### Strain along [0001] under uniaxial stress and the band gap of Zn2TeSe (R3m)

The runs below seek the strain along [0001] under uniaxial stress at which Zn2TeSe (R3m) has a band gap of 0.45 eV, within 0.01 eV. All of them were carried out with PBE in FLEUR MaX-R8.1. The geometries come from an earlier relaxation with r2SCAN and were kept as they were for the present calculations. Runs can be carried out at 0, +1, +2 and +3 % and at no other settings.

The initial run is made at +1 % and gives 0.53 eV. This is too high, and a single run does not show which way to move, so a second run is made at 0 %, which gives 0.57 eV.

From a straight line through the previous two points, the target should lie at about +3.0 %. The run at +3 %, the closest setting available, returns 0.43 eV. The target now lies between the results at +1 % and +3 %, so the next run is at +2 %, between the two, and gives 0.49 eV. Between the neighbouring settings +2 % and +3 % the result passes the target of 0.45 eV, but neither of them lands within the tolerance, and no setting satisfies the search. The nearest result belongs to +3 %, with 0.43 eV. Interpolating linearly between the two gives an estimate of about +2.7 %.